I search 11 crystals of space group P4/nmm for a maximum zone-centre phonon frequency without LO shift of 586.5 cm⁻¹, within 20.0 cm⁻¹. Each candidate gets its own PET-OMat-S calculation in UPET 0.3.1. Here is the bulk modulus for each candidate, as known from earlier calculations.

```
candidate	bulk modulus (GPa)
LaMgBN	89
MgCr4Ga	90
ThSbTe	70
NaCuSe	41
TaMnP	216
NaZnGe	34
SrAg2As2	61
TaRuN	285
ThAl2Au2	113
CuAuAs	101
HfBrCl	79
```

The choice follows a trend from earlier results for crystals of space group P4/nmm: a higher bulk modulus mostly comes with a higher maximum zone-centre phonon frequency without LO shift.

The first candidate is ThSbTe, with a maximum zone-centre phonon frequency without LO shift of 150.7 cm⁻¹. Since the result lies below the target, I pick TaMnP, whose bulk modulus is higher at 216 GPa. It gives 393.4 cm⁻¹. Too low, so I move to a higher bulk modulus. TaRuN has 285 GPa and comes out at 577.9 cm⁻¹. This lies within the tolerance, so the search ends with this crystal after three runs.